For CdF2 (fluorite), find the pressure that gives a density of 6.636 g/cm³, within 0.030 g/cm³. Method WC, program SIESTA 5.4.2. The settings are limited to 0, 3, 6, 9 and 12 GPa.

Beginning at 0 GPa: 6.500 g/cm³.
So far the value is too low. It is known that pressure raises the density, so the next run uses 6 GPa and gives 6.779 g/cm³.
A straight line through the last two runs reaches the target near 2.9 GPa. The nearest available setting is 3 GPa, which gives 6.631 g/cm³.
This lies within tolerance. No further runs are needed.